Among 14 crystals that contain iodine, the aim is to find one with a mean nearest-neighbour distance of 2.443 Å, within 0.040 Å, by calculating the mean nearest-neighbour distance with PET-OMat-S+D3(BJ) in UPET for one candidate after another.

Listed below is the mean atomic mass of every candidate, which is known in advance.

| candidate | structure | mean atomic mass (u) |
|---|---|---|
| Rb2CaSnIBr5 | Pmmm | 85.61 |
| YI3 | P-31m | 117.40 |
| PbI2 | P3m1 | 153.67 |
| BaI2 | Pnma | 130.38 |
| Ca2SbI | P3m1 | 82.20 |
| Cu2HgI4 | P-42m | 119.33 |
| Zn4P2IBr | P3m1 | 66.28 |
| PI3 | R-3 | 102.92 |
| CsSnI3 | cubic perovskite | 126.46 |
| Mg2PbI3Br3 | Pm | 97.36 |
| Rb2SnPbI6 | P4/mmm | 125.82 |
| Rb2IBrO6 | R3m | 47.37 |
| HfIN | R-3m | 106.47 |
| Ca2PI | P3m1 | 59.51 |

The choice is guided by earlier results for crystals that contain iodine: in these, a higher mean atomic mass mostly comes with a larger mean nearest-neighbour distance.

First comes Cu2HgI4, with a mean nearest-neighbour distance of 2.632 Å. Since the result is too high, the next candidate has a lower mean atomic mass. This is HfIN, at 106.47 u, and it gives 2.439 Å. The crystal thus meets the target within the tolerance, and the search ended.